The question is which share of S replaced by Te brings the mean nearest-neighbour distance of MgCdS2 (P3m1) to 2.5401 Å, within 0.0200 Å. Calculations with PET-MAD-S 1.6+D3(BJ) in UPET 0.3.1 answer it. The set of possible settings is limited to 0, 16.7, 50, 83.3 and 100 %.

First setting: 16.7 %. Result: 2.5032 Å. This undershoots the target. A second setting, 50 %, tests the direction. The result is 2.5519 Å. This is close enough to 2.5401 Å. The search is complete. Between the runs, the value 2.5401 Å would fall at roughly 41.9 %.